Determination of the share of Zn replaced by Hg that yields a target density in Zn2TeS (P3m1)

This section determines the share of Zn replaced by Hg at which the density of Zn2TeS (P3m1) equals 7.54 g/cm³ to within 0.10 g/cm³, using PBEsol calculations in GPAW. The set of settings at which runs are possible is limited to 0, 25, 50, 75 and 100 %.

The initial run is made at 75 % and yields 7.26 g/cm³. The first result lies below the target, but the direction in which to proceed cannot be inferred from one run. At 25 %, the value is 5.96 g/cm³. Since the last step went the wrong way, the setting is moved to the opposite side, to 100 %, where the value is 7.78 g/cm³. Between 75 % and 100 %, two neighbouring settings, the result passes through the target value of 7.54 g/cm³, yet neither setting gives a result within the tolerance. 100 % is the closer of the two, with 7.78 g/cm³. By linear interpolation, the target would be reached at about 88 %.

The following table collects all runs described above, in chronological order.

```
share replaced (%)  density (g/cm³)
75                             7.26
25                             5.96
100                            7.78
```